A screen of iodine-doped crystals that contain sulfur by maximum gap near the Fermi level

The target is a maximum gap near the Fermi level of 0.306 eV, within 0.060 eV. There are 14 iodine-doped crystals that contain sulfur to choose from. Candidates are calculated one by one, using PBE in the unnamed plane-wave code.

Earlier calculations give the distance to the site's neighbours of each candidate. The table lists them.

| candidate | crystal structure | defect | mean distance to neighbours (Å) |
|---|---|---|---|
| ZrSn3S8 | R-3m | I-doped, cell of 48 atoms | 3.052 |
| Sb4Te4SeS | P1 | I-doped, cell of 30 atoms | 3.291 |
| CdS | P6_3mc | I-doped, cell of 48 atoms | 3.027 |
| Ag2S | Cmcm | I-doped, cell of 24 atoms | 2.999 |
| SnPbTeS | R3m | I-doped, cell of 28 atoms | 3.398 |
| Mg4ZnHgSe2S4 | Cm | I-doped, cell of 24 atoms | 2.937 |
| WSeS | – | I-doped, sheet, cell of 36 atoms | 2.836 |
| Zn3SeS2 | P3m1 | I-doped, cell of 48 atoms | 2.794 |
| GaCuSeS | Cc | I-doped, +0.75% biaxial strain in the (001) plane, cell of 32 atoms | 2.768 |
| Al2S3 | Cc | I-doped, cell of 30 atoms | 2.756 |
| Mo3Se2S4 | – | I-doped, sheet, cell of 27 atoms | 2.876 |
| Zn4Cd2Te3S3 | Cm | I-doped, cell of 36 atoms | 2.911 |
| ZnS | R3m | I-doped, cell of 30 atoms | 2.818 |
| HgS | P3_221 | I-doped, cell of 24 atoms | 2.882 |

Among iodine-doped crystals that contain sulfur, a larger distance to the site's neighbours mostly goes with a smaller maximum gap near the Fermi level. Earlier results show this. We use it to pick the next candidate.

The first candidate is I-doped Al2S3. Its maximum gap near the Fermi level comes out at 1.893 eV.

This lies above the target. A larger distance to the site's neighbours should help. I-doped Sb4Te4SeS is taken next, with a distance to the site's neighbours of 3.291 Å. The result is 0.526 eV.

A linear estimate from the last two results gives a distance to the site's neighbours of about 3.377 Å. I-doped SnPbTeS is nearest among those left. Its distance to the site's neighbours is 3.398 Å, and it gives 0.305 eV.

The value lies within the tolerance. The crystal we wanted has been found.